For Ta (bcc), the thickness of a film with (001) faces is sought at which the mean nearest-neighbour distance equals 2.7882 Å to within 0.0010 Å. Each run uses PBEsol in Quantum ESPRESSO. The available settings are limited to 4.9, 8.2, 11.5 and 14.8 Å.

The search begins at 8.2 Å, with a result of 2.7492 Å. Being below the target, this result alone does not show which way to move. A run at 4.9 Å gives 2.7224 Å. Reversing the direction, the next run at 11.5 Å gives 2.7849 Å. The last step went in the right direction but not far enough, so the next run is at 14.8 Å. It gives 2.7882 Å. The result lies within the tolerance, so the search stops here.